Candidates from a set of 11 crystals that contain bismuth are calculated in turn, with r2SCAN in GPAW 26.7.0, until one has a volume per atom within 0.70 Å³ of 18.62 Å³. The candidates and their known mean atomic masses are listed here.

| candidate | structure | mean atomic mass (u) |
|---|---|---|
| CaSnBi2 | P4/mmm | 144.19 |
| NaBiS2 | R-3m | 74.02 |
| TlBiTeSe | R3m | 154.98 |
| NaBi3 | Cu3Au type | 162.48 |
| NaNbSnBiO6 | F-43m | 53.96 |
| CoBi | NiAs type | 133.96 |
| Li6BiSb | P4/mmm | 46.55 |
| Ba2TaBiO6 | P4/mmm | 76.06 |
| LaAl2BiO6 | P-3m1 | 49.78 |
| Ca2TaBiO6 | C2/m | 56.61 |
| Ca4BiAs | I4mm | 74.04 |

The choice is guided by earlier results for crystals that contain bismuth. In these, a higher mean atomic mass mostly accompanies a larger volume per atom.

Starting with CaSnBi2, the result is 29.57 Å³.

A value above the target calls for a lower mean atomic mass. The choice is Ba2TaBiO6, whose mean atomic mass is 76.06 u, and its result is 15.90 Å³.

A value below the target calls for a higher mean atomic mass. The choice is CoBi, whose mean atomic mass is 133.96 u, and its result is 18.43 Å³.

This is the crystal sought. The search ends after three runs.